Task: find the biaxial strain in the (11-20) plane at which the density of Ir (hcp) reaches 21.05 g/cm³, within 0.05 g/cm³. Calculations with GFN1-xTB in tblite 0.8.0. Runs are available only at -3, -1.5, 0 and +1.5 %.

First run at 0 % gives 20.69 g/cm³. Because stretching a crystal usually lowers its density, a value that is too low calls for a step toward -3 %. Run at -3 %: 21.38 g/cm³.

From a linear fit to the last two runs, target near -1.6 %. Closest setting -1.5 % gives 21.07 g/cm³. This is within the tolerance around the target of 21.05 g/cm³, so the search ends here after three runs.